# Worked exercise: searching crystals of three elements for a given heat capacity at 300 K

Our target is a heat capacity at 300 K of 22.85 J/(K·mol of atoms), with a tolerance of 0.30 J/(K·mol of atoms). The candidates are 13 crystals of three elements. We compute their heat capacities at 300 K one by one with PBEsol in Quantum ESPRESSO. The table lists the mean nearest-neighbour distance of each candidate. These values come from earlier calculations.

| candidate | structure | mean nearest-neighbour distance (Å) |
|---|---|---|
| MoSiAs | P4/nmm | 2.55 |
| MgHgS2 | R3m | 2.47 |
| ScZrRu2 | P4/mmm | 2.77 |
| Zr3TiN4 | Pm-3m | 2.24 |
| NaAlSi | P4/nmm | 2.74 |
| ZrSiO4 | I4_1/a | 1.74 |
| RbLiSe | P4/nmm | 2.90 |
| TaGaCu2 | Heusler | 2.60 |
| GaInF6 | R-3 | 1.92 |
| NaMgAs | P4/nmm | 2.78 |
| ScVO4 | Cmcm | 1.77 |
| TiAlN2 | P-4m2 | 1.93 |
| HfTaB4 | Pmmm | 2.01 |

For crystals of three elements, earlier results link the mean nearest-neighbour distance to the heat capacity at 300 K. A larger mean nearest-neighbour distance mostly comes with a higher heat capacity at 300 K. The search follows this trend.

The search begins with HfTaB4, which gives 16.41 J/(K·mol of atoms). We are below the target. We therefore move to a larger mean nearest-neighbour distance. The candidate RbLiSe has 2.90 Å and gives 24.17 J/(K·mol of atoms). We draw a straight line through the last two results. It reaches the target near a mean nearest-neighbour distance of 2.75 Å. The closest candidate left is NaAlSi (2.74 Å), which gives 23.30 J/(K·mol of atoms). From the last two points, a straight line predicts a mean nearest-neighbour distance of roughly 2.66 Å. The nearest remaining crystal is TaGaCu2, with 2.60 Å. It yields 24.82 J/(K·mol of atoms). For TaGaCu2, the value went the wrong way. So the mean nearest-neighbour distance does not fully determine the outcome. The search goes on. We are above the target. We therefore move to a smaller mean nearest-neighbour distance. The candidate Zr3TiN4 has 2.24 Å and gives 19.95 J/(K·mol of atoms). A straight line through the last two results puts the target at a mean nearest-neighbour distance of about 2.45 Å. Of the remaining crystals, MgHgS2 comes nearest, with 2.47 Å. It gives 22.77 J/(K·mol of atoms). The value matches the target within the tolerance. This crystal is the one sought, found after six runs.